Target: a minimum direct gap of 1.432 eV, within 0.100 eV, among 12 crystals of space group R3 that contain oxygen. Calculations are PBE in VASP, one candidate per run.

From earlier calculations I already have the formation energy of each candidate:

```
candidate   formation energy (eV/atom)
NbCuWO6                         -2.009
Al3GaO6                         -2.712
LaSc3O6                         -3.490
CaZnSn2O6                       -1.878
YAlGa2O6                        -2.492
Zn2GePbO6                       -1.257
TiCd2GeO6                       -1.837
GaInSn2O6                       -1.441
LaAl2BiO6                       -2.696
AlBi3O6                         -1.548
Li2HfMoO6                       -2.520
HfTiAlCuO6                      -2.651
```

Earlier results for crystals of space group R3 that contain oxygen show that those with a higher formation energy mostly have a smaller minimum direct gap. I use this to choose the next candidate.

1. First run: CaZnSn2O6, with a minimum direct gap of 1.997 eV.
2. Above target. Next candidate: AlBi3O6, formation energy -1.548 eV/atom, which is higher. It gives 2.535 eV.
3. Against the rule of thumb, AlBi3O6 took the result further from the target, which shows the formation energy is not all that matters. To bring the value down I chose Zn2GePbO6, whose formation energy of -1.257 eV/atom is higher. Its result is 0.181 eV.
4. A straight line through the last two results puts the target at a formation energy of about -1.412 eV/atom. Among those left, GaInSn2O6 comes nearest (-1.441 eV/atom), and it gives 1.489 eV.

That matches 1.432 eV within tolerance, so I have my crystal.